The task was to find, by calculation with PBEsol in GPAW, the biaxial strain in the (001) plane at which NbGa3 (I4/mmm) has a c-axis Drude plasma energy of 2.62 eV within 0.02 eV. I should say that runs are possible at -1.5, -0.75, 0, +0.75 and +1.5 % and at nothing in between.

The first run, at 0 %, gave 2.46 eV.

This is below the target, but a single run doesn't show which way to move. A second run at +0.75 % gave 2.35 eV.

Going by a straight line through the last two points, the target should be reached near -1.09 %. The nearest available setting, -0.75 %, gave 2.53 eV.

The linear estimate from the two latest runs is about -1.50 %. At -1.5 %, the nearest setting available, the result was 2.62 eV.

That meets the target within the tolerance, so there was no need to go further. In all, the search used four runs.